## TiIr (CsCl type): setting the refractive index at 589 nm with the pressure

The question here is at which pressure the refractive index at 589 nm of TiIr (CsCl type) reaches 3.646, within 0.010. We answer it with AM05 calculations in VASP 6.6.1. The available settings are limited to 0, 4, 8 and 12 GPa.

The first run, at 0 GPa, gives 3.865.

The first run already used a setting at one end of the range, and its result came out too high. That leaves only the settings on one side, so the next run uses 8 GPa, which gives 3.709.

Drawing a straight line through the last two results, we expect the target near 11.2 GPa. We take the closest available setting, 12 GPa, and get 3.642.

That meets the target: at 12 GPa the value is 3.642, close enough to 3.646, after three runs in total.